The thickness of a film with (100) faces at which Al2GaAs3 (I-4m2) attains a prescribed ionisation energy

We search for the thickness of a film with (100) faces that gives Al2GaAs3 (I-4m2) an ionisation energy of 5.535 eV within 0.020 eV. The ionisation energy is calculated with PBEsol in GPAW 26.7.0. Only the settings 4, 6, 8 and 10 Å are available for calculation.

The search starts at 6 Å, which gives 5.266 eV. This is below the target. Since one run gives no direction, a second is made at 4 Å. The result is 5.535 eV. The target is met within the tolerance. The search ends with this run.